The aim here is to find the strain along [100] under uniaxial stress at which Y2TaNbO8 (C2) has a volume per atom of 12.667 Å³, to within 0.010 Å³. The runs were done with MACE-MPA-0 in MACE. Calculations are available only at the following settings: -2.4, -1.2, 0, +1.2 and +2.4 %.

At 0 %, the starting point, the result is 12.753 Å³. The value so far is too high. Since stretching a crystal usually gives it more volume, the next setting to try is -1.2 %, which gives 12.699 Å³. From the last two runs, a linear estimate places the target at about -1.9 %. At -2.4 %, the closest available setting, the result is 12.645 Å³. Here the available settings are simply too coarse. The target of 12.667 Å³ falls between neighbouring settings -2.4 % and -1.2 %, and neither result is within the tolerance. Interpolating in a straight line gives about -1.9 %. The closest actual result is 12.645 Å³, for -2.4 %.